## Matching a wanted mean nearest-neighbour distance among crystals that contain germanium

We look for a crystal among 12 crystals that contain germanium with a mean nearest-neighbour distance of 2.5053 Å, to within 0.0300 Å. Each run covers one candidate, with PBEsol in VASP. For guidance, the table gives the mean atomic mass of every candidate, already known.

| candidate | structure | mean atomic mass (u) |
|---|---|---|
| GaInGe | P6_3/mmc | 85.7 |
| LiPd2Ge | Heusler | 73.1 |
| Si3Ge3P8 | Pm | 39.3 |
| SiGe2C | Cm | 46.3 |
| CoNiRuGe6 | P3m1 | 72.7 |
| MnRuGe | P6_3/mmc | 76.2 |
| TiSiGeN4 | Cm | 29.2 |
| WSiGe | Pmc2_1 | 94.9 |
| Ge3C2 | Imm2 | 48.4 |
| BaGeO3 | Amm2 | 51.6 |
| Zn4Si3GeN8 | P1 | 33.2 |
| GeS | WC type | 52.3 |

The choice is guided by earlier results for crystals that contain germanium: there, a higher mean atomic mass mostly means a larger mean nearest-neighbour distance.

The first candidate is Zn4Si3GeN8, with a mean nearest-neighbour distance of 1.8231 Å.

Since the value is too low, we pick MnRuGe, whose mean atomic mass is higher at 76.2 u. The result is 2.4794 Å.

The target of 2.5053 Å is met, and the search ends with this crystal.